A survey of crystals of space group Cmc2_1 that contain phosphorus for a chosen minimum direct gap

Which of 10 crystals of space group Cmc2_1 that contain phosphorus has a minimum direct gap of 0.75 eV, within 0.04 eV? To find out, the minimum direct gap is calculated for one candidate at a time with PBEsol in Quantum ESPRESSO.

The mean atomic mass is already known for every candidate, and the table below lists it.

<table>
<tr><th>candidate</th><th>mean atomic mass (u)</th></tr>
<tr><td>BaSrCdP2</td><td>80</td></tr>
<tr><td>Ag5PS4</td><td>70</td></tr>
<tr><td>Ga3P2N</td><td>48</td></tr>
<tr><td>Ga2InP3</td><td>58</td></tr>
<tr><td>Si2P2S</td><td>30</td></tr>
<tr><td>BaSrZnP2</td><td>70</td></tr>
<tr><td>BaSrHgP2</td><td>97</td></tr>
<tr><td>Al3Sb2P</td><td>59</td></tr>
<tr><td>Si2P2O</td><td>27</td></tr>
<tr><td>Mg2PN3</td><td>20</td></tr>
</table>

Earlier results for crystals of space group Cmc2_1 that contain phosphorus show that those with a higher mean atomic mass mostly have a smaller minimum direct gap. This trend guides the choice of which candidate to try next. The first candidate is Al3Sb2P, and its minimum direct gap comes out as 1.33 eV. Being above the target, the result points toward a higher mean atomic mass, so we calculate Ag5PS4 (70 u) and find 0.73 eV. With that, the search is over, since this crystal matches the target within the tolerance after two runs.